## Choosing from crystals that contain strontium by Young's modulus

Among 14 crystals that contain strontium, the aim is one with a Young's modulus of 78.69 GPa, within 10.00 GPa. Candidates are calculated one after another with r2SCAN in VASP. Earlier calculations already give the mean nearest-neighbour distance of every candidate. They are listed below.

```json
[
  {"candidate": "SrCaTi2O6", "structure": "Fm-3m", "mean nearest-neighbour distance (Å)": 2.1043},
  {"candidate": "SrI2", "structure": "fluorite", "mean nearest-neighbour distance (Å)": 3.4831},
  {"candidate": "SrPt2O6", "structure": "P-31m", "mean nearest-neighbour distance (Å)": 2.0392},
  {"candidate": "SrCu2S2", "structure": "I4/mmm", "mean nearest-neighbour distance (Å)": 2.5413},
  {"candidate": "SrMgSi", "structure": "P4/nmm", "mean nearest-neighbour distance (Å)": 2.9737},
  {"candidate": "SrNi2O6", "structure": "P-31m", "mean nearest-neighbour distance (Å)": 1.9056},
  {"candidate": "SrCaO2", "structure": "R-3m", "mean nearest-neighbour distance (Å)": 2.4728},
  {"candidate": "BaSrPb4", "structure": "P2_1/m", "mean nearest-neighbour distance (Å)": 3.2047},
  {"candidate": "Sr3As2", "structure": "Immm", "mean nearest-neighbour distance (Å)": 3.1112},
  {"candidate": "Sr3MgO4", "structure": "Pm-3m", "mean nearest-neighbour distance (Å)": 2.5067},
  {"candidate": "Sr2FeRuO6", "structure": "Fm-3m", "mean nearest-neighbour distance (Å)": 2.1196},
  {"candidate": "SrAlSiH", "structure": "P3m1", "mean nearest-neighbour distance (Å)": 2.1103},
  {"candidate": "Sr2Ti2O5", "structure": "P4/mmm", "mean nearest-neighbour distance (Å)": 2.1278},
  {"candidate": "Sr2HfGeO6", "structure": "Fm-3m", "mean nearest-neighbour distance (Å)": 2.0913}
]
```

Earlier results for crystals that contain strontium point to a rule that holds for most of them: a larger mean nearest-neighbour distance goes with a lower Young's modulus. The candidates were picked on that basis.

First candidate: Sr2FeRuO6, giving 237.31 GPa. Since the value is too high, the next choice is SrMgSi, whose mean nearest-neighbour distance is larger at 2.9737 Å. The result is 82.62 GPa. That meets the target of 78.69 GPa, and the search stops after two runs.